## Surface energy across films that contain indium

I used PET-OMat-S in UPET to find which of 11 films that contain indium reaches a surface energy of 0.326 J/m². The tolerance was 0.030 J/m², and each run covered one candidate.

The mean nearest-neighbour distance of every candidate is already known from earlier calculations. I have listed them below.

| candidate | crystal structure | film | mean nearest-neighbour distance (Å) |
|---|---|---|---|
| Al2In2BP5(010) | Cm | 5.8 Å | 2.231 |
| AlGaInSb3(100) | Imm2 | 6.7 Å | 2.731 |
| Ga2InSb2P(100) | I-4m2 | 8.5 Å | 2.575 |
| In2Au(100) | P4/nmm | 7.1 Å | 2.851 |
| AlIn2SbP2(100) | Imm2 | 10.5 Å | 2.525 |
| ZnAlInO4(11-20) | R3m | 6.6 Å | 1.917 |
| InAlSb2(11-20) | P3m1 | 6.7 Å | 2.729 |
| In2Ni(101) | I4/mcm | 10.5 Å | 2.644 |
| GaInSb2(11-20) | R3m | 4.5 Å | 2.699 |
| Sc2AlIn2N5(100) | C2/m | 18.3 Å | 2.160 |
| InNiCu(11-20) | P3m1 | 4.3 Å | 2.562 |

Among films that contain indium, a larger mean nearest-neighbour distance mostly goes with a lower surface energy. That is what earlier results show. It guided my choice here.

The search began with Ga2InSb2P(100). That gives 0.387 J/m².

The value is too high. Next came In2Ni(101), with a larger mean nearest-neighbour distance of 2.644 Å. That gives 0.637 J/m².

With In2Ni(101), the rule of thumb failed. Other factors besides mean nearest-neighbour distance matter here. As the result exceeds the target, the next candidate should have a larger mean nearest-neighbour distance. In2Au(100), with 2.851 Å, yields 0.340 J/m².

That matches the target of 0.326 J/m². The search ends with this crystal, after three runs.